Among 11 crystals that contain silicon, one with a minimum direct gap of 1.8 eV, within 0.1 eV, is sought. Each candidate gets its own revTPSS calculation in VASP 6.6.1. These calculations use structures previously relaxed with PBEsol. For guidance, the known mean atomic mass of all candidates:

```
candidate         mean atomic mass (u)
Sc2SiGeO7 (Cm)                   27.51
SiGeSn2O8 (I-4)                  38.84
Si2SnO6 (C2)                     30.10
Si4Ge (R-3m)                     36.99
Si3SnO8 (C2)                     27.58
Si2As2O (Cmc2_1)                 44.40
SiSnC2 (P3m1)                    42.70
Si3GeO8 (P3m1)                   23.74
SiSn (wurtzite)                  73.40
SnSiO4 (P2)                      35.13
SnSiO4 (Ima2)                    35.13
```

Guide for the choice: in earlier results for crystals that contain silicon, mean atomic mass and minimum direct gap mostly move in opposite directions, a higher mean atomic mass with a smaller minimum direct gap. The first candidate is SnSiO4 (Ima2). Its minimum direct gap comes out as 2.8 eV. Since the value is too high, Si2As2O is tried next for its higher mean atomic mass of 44.40 u. It gives 1.3 eV. Linear estimate from the last two results: a mean atomic mass of about 41.31 u. Next is SiSnC2 (42.70 u), the closest left, with 1.9 eV. Found after three runs: this crystal is within the tolerance of the target value.